### BaSn3Pb2O9 (P4/mmm) and the biaxial strain in the (001) plane needed for a target band gap

At which biaxial strain in the (001) plane does the band gap of BaSn3Pb2O9 (P4/mmm) reach 0.697 eV, within 0.030 eV? Calculations with PBE in VASP answer this. We can compute the crystal only at 0, +1, +2 and +3 %.

Starting at +3 %, we get 0.334 eV. The search starts at an extreme setting, and the value there is too low. That leaves only one direction to go. Setting +2 % comes next and yields 0.482 eV. A linear estimate places the target around +0.5 %. We take the nearest setting, +1 %, and obtain 0.639 eV. The direction is right, the distance not yet. At 0 %, the value is 0.788 eV. No setting meets the target. The neighbours 0 % and +1 % bracket 0.697 eV, but both miss it by more than the tolerance allows. Of the two, +1 % comes closest with 0.639 eV, and a straight line between them crosses the target near +0.6 %.